The aim is a strain normal to the plane of −1.71 % (tolerance 0.20 %) for ZrHf2TiO8 (P-42m), to be reached by adjusting the biaxial strain in the (001) plane. All runs are carried out with MACE at the MACE-MPA-0 level. The available settings are restricted to -2.4, -1.2, +1.2 and +2.4 %.

The search is begun at −1.2 %, where 1.05 % is found.

So far the value is too high. It is known that a crystal that is stretched in a plane usually gets thinner across it, and the search is therefore moved to +2.4 %, where −1.60 % results.

The tolerance is met, and no further runs are needed. In all, two runs were made.